**Protocol: the biaxial strain in the (111) plane needed for a target mean nearest-neighbour distance of Ge3N4 (I-43d)**

The question is at which biaxial strain in the (111) plane the mean nearest-neighbour distance of Ge3N4 (I-43d) reaches 1.8642 Å, within 0.0010 Å. I answer it with PBEsol calculations in GPAW. The set of settings I can compute is fixed to -1.5, -0.75, 0, +0.75 and +1.5 %, and no other setting can be checked.

My first calculation is at 0 %, with a result of 1.8580 Å.

So far the value is too low. It is known that stretching a crystal usually moves its atoms apart. I therefore choose +1.5 % as the next setting and obtain 1.8645 Å.

That meets the target of 1.8642 Å within the tolerance, and the search ends after two runs.

Interpolating between the runs, I would expect exactly 1.8642 Å at about +1.431 %.